The task is to identify, among 13 crystals that contain tin, a crystal whose effective electron mass equals 0.258 mₑ within 0.010 mₑ. Calculations are performed with PBEsol in SIESTA 5.4.2 for one candidate at a time. Earlier calculations provide the band gap for every candidate, and these values are collected in the table below.

```
candidate	band gap (eV)
SiGeSn2O8 (I-4)	1.141
Ag2SnCl6 (Fm-3m)	1.455
La2Sn2O7 (Fd-3m)	2.786
SrAl2SnO6 (R32)	0.519
GeSnO4 (P6_3mc)	1.389
SrCaSn2O6 (Fm-3m)	1.215
ZrHf2SnO8 (C2/m)	2.233
HfSiSn2O8 (P-1)	2.139
Mg2SiSnN4 (Ama2)	0.865
GaAuSnS4 (I-4)	0.852
BaSrTiSnO6 (F-43m)	2.903
SnSiO4 (I4_1md)	1.891
Sr2SnS4 (Ama2)	2.368
```

Among crystals that contain tin, a larger band gap has in earlier results mostly gone together with a larger effective electron mass. The search uses this to decide which candidate to try.

The first candidate is HfSiSn2O8, for which the effective electron mass comes out as 0.288 mₑ. Because the last result is too high, we move to SnSiO4, whose band gap of 1.891 eV is smaller. The calculation yields 0.264 mₑ. The crystal therefore matches the target within the tolerance and is the one the search was looking for.